# Search of crystals of two elements for a set value of shear modulus

Which of 11 crystals of two elements has a shear modulus of 17.01 GPa, within 3.00 GPa? To answer this, the shear modulus is calculated for one candidate at a time with CHGNet 0.3.0 in the chgnet package. Earlier calculations provide the volume per atom of every candidate, as listed in the following table.

| candidate | volume per atom (Å³) |
|---|---|
| GeTe (rock salt) | 27.16 |
| HfCo (CsCl type) | 15.79 |
| CdS (zinc blende) | 26.20 |
| MnNi (CsCl type) | 12.39 |
| NbN (WC type) | 11.12 |
| TiO2 (P4_2/mnm) | 10.69 |
| LaN (rock salt) | 18.57 |
| Rb2Te (antifluorite) | 53.09 |
| GeO2 (P4_12_12) | 15.18 |
| HfC (rock salt) | 12.57 |
| CdAg (WC type) | 19.65 |

Earlier results for crystals of two elements show that those with a larger volume per atom mostly have a lower shear modulus. This trend, which holds for crystals of two elements, guides the choice of candidates. For TiO2, the first candidate, the shear modulus comes out at 90.81 GPa. Since the result exceeds the target, GeTe is chosen next for its larger volume per atom of 27.16 Å³. Its value is 4.79 GPa. The last two results, taken on a straight line, point to a volume per atom of about 24.82 Å³. Of those still untried, CdS (26.20 Å³) lies closest, and it gives 5.52 GPa. Too low, so the search moves to a smaller volume per atom. CdAg, at 19.65 Å³, yields 7.07 GPa. That falls short, so the next candidate is HfCo, with a smaller volume per atom of 15.79 Å³. The calculation gives 16.84 GPa. This is the crystal sought, as its value is close enough to 17.01 GPa.